Which pressure brings the volume per atom of LuNbO4 (P-4m2) to 10.126 Å³, give or take 0.050 Å³? The answer comes from PET-MAD-S 1.6 calculations in UPET 0.3.1. At present, the runs are limited to 0, 5, 10, 15 and 20 GPa.

The search opens with a run at 0 GPa, which gives 11.034 Å³. It is known that pressure lowers the volume per atom. With the current value too high, the next setting is 5 GPa, and it gives 10.750 Å³.

The last two runs, joined by a straight line, point to about 16.0 GPa. The nearest setting available is 15 GPa, and it gives 10.299 Å³. A linear estimate from the previous two runs gives about 18.8 GPa. Next comes 20 GPa, the nearest available setting, with 10.113 Å³. This is within the tolerance, so the search ends here.